Our goal here is a band gap of 1.87 eV for Ge3N4 (I-43d), within 0.04 eV. We vary the biaxial strain in the (111) plane and calculate each setting with PBE in GPAW 26.7.0. Before these calculations, we relax the crystal structures with a different method, PBEsol. The settings we can actually compute are -1.5, -0.75, 0, +0.75 and +1.5 %, and that is the full list.

We start at +1.5 % and get 1.56 eV.

Starting at an end of the range, we get a value that is too low. That leaves one direction to search in. 0 % comes next and gives 1.96 eV.

The results at 0 % and +1.5 % lie on either side of the target, so we pick +0.75 % in between and get 1.76 eV.

The results for the neighbouring settings 0 % and +0.75 % straddle 1.87 eV, but neither comes within the tolerance. 0 % is the closer of the two and gives 1.96 eV. Joining the two results with a straight line, we reach 1.87 eV at about +0.34 %.

This table collects the runs described above, in the order we did them.

| strain (%) | band gap (eV) |
|---|---|
| 1.5 | 1.56 |
| 0 | 1.96 |
| 0.75 | 1.76 |